Worked example: tuning the density of InAu4Bi (R3) through the biaxial strain in the (0001) plane

Problem: at which biaxial strain in the (0001) plane does the density of InAu4Bi (R3) reach 15.33 g/cm³, within 0.03 g/cm³? We answer this with PET-OMat-S+D3(BJ) calculations in UPET 0.3.1. Calculations are available only at the following settings: -4.5, -3, -1.5 and 0 %.

At 0 %, the first result is 15.09 g/cm³. Physics tells us that stretching a crystal usually lowers its density. With the current value too low, the search moves to -1.5 %, which gives 15.27 g/cm³. That step went the right way but not far enough, so the next run is at -3 %, further on. It gives 15.44 g/cm³. Since -3 % and -1.5 % are neighbours and their results straddle 15.33 g/cm³ without either falling within the tolerance, no available setting fits. The best we can do is -1.5 %, at 15.27 g/cm³. Drawing a straight line between the two results, the target is reached at about -2.0 %.

For reference, all runs from this exercise are collected here in the order they were carried out.

```
strain (%)  density (g/cm³)
0                     15.09
-1.5                  15.27
-3                    15.44
```